At which thickness of a film with (11-20) faces does the electron affinity of Al2BAs3 (P3m1) come to 4.487 eV, within 0.020 eV? Calculations with PBEsol in GPAW answer the question. A run is possible at 3.8, 5.7, 7.6 and 9.5 Å, and at no setting in between or beyond.

A first run at 7.6 Å returns 4.441 eV.
That is too low, and one run does not show which way to go, so a second run follows at 5.7 Å. It gives 4.436 eV.
The value moves away from the target. We switch direction and run at 9.5 Å, which yields 4.500 eV.
That matches the target of 4.487 eV within the tolerance, and the search ends after three runs.

Here, in chronological order, are all the runs covered above.

```
thickness (Å)  electron affinity (eV)
7.6                             4.441
5.7                             4.436
9.5                             4.500
```